Using PBE+D3(BJ) in VASP, we calculated the effective hole mass for one candidate at a time in order to find which of 14 crystals that contain oxygen reaches 1.26 mₑ within 0.04 mₑ.

Earlier calculations provide the band gap of each candidate. These are collected in the following table.

```json
[
  {"candidate": "TiHgBi2O6 (P4mm)", "band gap (eV)": 1.891},
  {"candidate": "Sb4S3O3 (C2)", "band gap (eV)": 1.480},
  {"candidate": "NaBH4O4 (P2_1/c)", "band gap (eV)": 5.135},
  {"candidate": "WMoO4 (P-6m2)", "band gap (eV)": 0.443},
  {"candidate": "LiNbSe2O7 (Cmcm)", "band gap (eV)": 2.474},
  {"candidate": "LuAlO3 (P3m1)", "band gap (eV)": 3.034},
  {"candidate": "LaBiI2O2 (P4mm)", "band gap (eV)": 1.640},
  {"candidate": "ZnSn3O4 (Amm2)", "band gap (eV)": 0.749},
  {"candidate": "SrO (P4/nmm)", "band gap (eV)": 3.164},
  {"candidate": "SnO (Cmc2_1)", "band gap (eV)": 1.173},
  {"candidate": "Hg6Si2O7 (C2/m)", "band gap (eV)": 1.321},
  {"candidate": "ZnCdSn2O4 (P4/nmm)", "band gap (eV)": 0.992},
  {"candidate": "WMoO4 (Cm)", "band gap (eV)": 0.801},
  {"candidate": "MgCdSnO3 (P4mm)", "band gap (eV)": 0.856}
]
```

In previous work on crystals that contain oxygen, crystals with a larger band gap were found for the most part to have a larger effective hole mass. This observation informed the order in which candidates were examined.

For the first candidate, WMoO4 (Cm), the calculation gave 0.48 mₑ. Since the value was too low, Sb4S3O3 was calculated next, its band gap of 1.480 eV being larger. The result was 0.94 mₑ. A straight line through the last two results places the target at a band gap of about 1.952 eV. Of the remaining candidates, TiHgBi2O6 (1.891 eV) comes closest, and it gave 1.04 mₑ. Linear estimation from the two most recent results points to a band gap of about 2.795 eV. Among the remaining crystals, LuAlO3, with 3.034 eV, is closest and gave 1.28 mₑ. As the value lies within the tolerance, this is the crystal sought, found after four runs.